## Crystals that contain antimony and their minimum direct gaps: finding a match

So here's the problem: of 15 crystals that contain antimony, which one has a minimum direct gap of 1.295 eV, to within 0.040 eV? We'll compute the minimum direct gap one candidate at a time, with LDA in SIESTA. Before these calculations, the crystal structures had already been relaxed with r2SCAN+D3(BJ). For each candidate the mean atomic mass is already available, as listed below.

| candidate | mean atomic mass (u) |
|---|---|
| NaSbP2Se6 (C2) | 68.1 |
| AgSbP2Se6 (C2) | 76.5 |
| SbSeI (Pnma) | 109.2 |
| BiSbTe2S (R3m) | 123.6 |
| Sb4Se3S3 (Pm) | 82.0 |
| CuSbP2Se6 (C2) | 72.1 |
| BiSbSe3 (C2/m) | 113.5 |
| GaSb3Te2Se4 (Cm) | 100.6 |
| BiSbS3 (C2/m) | 85.4 |
| In2SbI (P6_3mc) | 119.6 |
| BiSbTe3 (P2_1/m) | 142.7 |
| BiSbTe3 (P3m1) | 142.7 |
| Sb4Te3Se3 (Cm) | 110.7 |
| AuSbP2Se6 (C2) | 85.5 |
| InSb2S4Cl (C2/m) | 65.3 |

For crystals that contain antimony, the mean atomic mass and the minimum direct gap have mostly moved in opposite directions in earlier results: a higher mean atomic mass, a smaller minimum direct gap. That tells us where to look next.

1. First we calculate InSb2S4Cl. The result is 1.436 eV.
2. Too high. We go to a higher mean atomic mass and take CuSbP2Se6, whose mean atomic mass is 72.1 u. That gives 0.983 eV.
3. If we draw a straight line through the last two points, the target sits at a mean atomic mass near 67.4 u. The closest remaining candidate is NaSbP2Se6, at 68.1 u, which gives 1.299 eV.

This result falls within the tolerance, which makes this crystal the one being looked for.